So for ZnCdAsCl (R3m), we're looking for the pressure where the mean nearest-neighbour distance comes out at 2.4886 Å, within 0.0010 Å. The runs are PET-OMAD-S, done in UPET 0.3.1. The choices are 0, 0.5, 1, 1.5 and 2 GPa. Those are the only settings we can run.

Let's begin at 0 GPa. We get 2.5020 Å. So far the value is too high. We know that pressure usually brings the atoms closer together. So the next setting is 1 GPa. It gives 2.4890 Å. Close enough to 2.4886 Å. We can stop.